Which crystal has a band gap of 3.05 eV, within 0.10 eV? There are 8 crystals that contain oxygen to choose from. We calculate the band gap for one at a time, with PBEsol in GPAW 26.7.0 with local orbitals. All structures were first relaxed. This was done with HSE06. The table lists the known mean atomic mass of each candidate.

```
candidate           mean atomic mass (u)
SiO2 (rutile)                         20
SiPb6O8 (F-43m)                       93
TeO2 (P4_12_12)                       53
TiO2 (I4_1/amd)                       27
Ta2ZnO6 (P4_2/mnm)                    58
Si2SnO6 (C222)                        30
SiGeN2O (Cc)                          29
SiO2 (P6_222)                         20
```

Earlier results for crystals that contain oxygen show that those with a higher mean atomic mass mostly have a smaller band gap. We use this to choose the next candidate.

For SiO2 (P6_222), the first candidate, we get 5.91 eV. Too high. We move to a higher mean atomic mass and choose Ta2ZnO6 (58 u). This gives 2.71 eV. By a linear estimate, the target needs a mean atomic mass of about 54 u. The nearest crystal left is TeO2, with 53 u. Its value is 2.84 eV. Too low. We move to a lower mean atomic mass and choose Si2SnO6 (30 u). This gives 3.40 eV. After four runs, the search ends without a match for 3.05 eV. The mean atomic mass we need lies between 30 u and 53 u. This follows from the results and the rule that guided the search. No untried candidate lies in that window. The closest value we found was 2.84 eV, for TeO2.